Sought: the share of Ni replaced by Pt at which YFeNi4 (P-6m2) has a mean nearest-neighbour distance of 2.6181 Å, within 0.0100 Å. Calculations with PBEsol in VASP. Only the settings 0, 25, 50, 75 and 100 % are available for runs.

Starting at 100 %, the result is 2.6822 Å. 75 % is tried next, as the first run, made at the outermost setting, came out too high and left settings on one side only. Result: 2.6126 Å.

The search is complete after two runs, as this result lies within tolerance. The setting for exactly 2.6181 Å, interpolated between runs, is about 77.0 %.